Problem: find one of 9 crystals that contain bismuth with a formation energy of −0.7667 eV/atom, allowing 0.0900 eV/atom. Calculations use MACE-MPA-0 in MACE, one candidate at a time. For each candidate, the volume per atom from earlier calculations is:

| candidate | structure | volume per atom (Å³) |
|---|---|---|
| Al2Ga3Bi2P3 | R3m | 25.492 |
| Sr2NbBiO6 | Pmm2 | 17.526 |
| KHf2BiO6 | I-42m | 13.777 |
| KTi2BiO6 | Pmm2 | 14.105 |
| KLaNbBiO6 | F-43m | 15.731 |
| Y4BiSbS4 | P4/mmm | 27.495 |
| ZrCoBi | half-Heusler | 19.965 |
| LiNbAgBiO6 | R3 | 12.844 |
| LaBi3 | Cu3Au type | 31.532 |

Earlier results for crystals that contain bismuth show that those with a larger volume per atom mostly have a higher formation energy. This guides the choice of the next candidate.

The first run concerns Sr2NbBiO6 and gives −2.5087 eV/atom. The result falls short of the target. We therefore choose LaBi3, whose volume per atom is larger (31.532 Å³), and obtain −0.5744 eV/atom. A straight line through the last two results puts the target at a volume per atom of about 30.140 Å³. Of the remaining candidates, Y4BiSbS4 comes nearest (27.495 Å³). It gives −1.3065 eV/atom. The search stops here after three runs. The rule and the data collected up to this point place the volume per atom of the wanted crystal between 27.495 Å³ and 31.532 Å³, and none of the remaining candidates falls in that range. Of all results, LaBi3's value of −0.5744 eV/atom came closest.